We search for the share of Pt replaced by Pd that brings the Poisson's ratio of PtSi (Pnma) to 0.3354 ± 0.0010. All runs use MACE-MPA-0 in MACE 0.3.16. Only the settings 0, 25, 50, 75 and 100 % can be used.

First run: 0 %, giving 0.3463.
The starting setting was at the edge of the range, and its value is too high. So the search can only move one way. Next is 25 %, with a result of 0.3360.
The target is met within the tolerance, and the search is complete.